# Matching a target maximum zone-centre phonon frequency without LO shift within crystals with the zinc-blende structure

The question is which of 13 crystals with the zinc-blende structure reaches a maximum zone-centre phonon frequency without LO shift of 312.16 cm⁻¹, within 20.00 cm⁻¹. Each candidate is calculated in turn, with PET-OMat-S in UPET 0.3.1. For each candidate, earlier calculations provide the volume per atom. These values are listed below.

| candidate | volume per atom (Å³) |
|---|---|
| CdTe | 36.382 |
| MgO | 12.288 |
| SnPb | 40.211 |
| GdO | 19.454 |
| NbC | 14.369 |
| GaN | 11.758 |
| HgTe | 37.075 |
| GdN | 19.055 |
| BP | 11.742 |
| AlSb | 30.227 |
| InP | 26.456 |
| GdS | 30.585 |
| CdO | 17.094 |

Among crystals with the zinc-blende structure, a larger volume per atom mostly goes with a lower maximum zone-centre phonon frequency without LO shift, according to earlier results. We use this to choose the next candidate. GdS is calculated first. The maximum zone-centre phonon frequency without LO shift is 227.51 cm⁻¹. This is too low. The next choice is InP, whose volume per atom is smaller, at 26.456 Å³. It gives 283.76 cm⁻¹. The last result is too low, so the search moves to a smaller volume per atom. GdO (19.454 Å³) gives 276.57 cm⁻¹. The result of GdO contradicts the rule of thumb. It lies further from the target. The volume per atom is not the only factor. The search goes on. Since the value is too low, the next candidate is CdO, whose volume per atom is smaller (17.094 Å³). Result: 315.20 cm⁻¹. This is the crystal we were looking for. No further candidate is needed.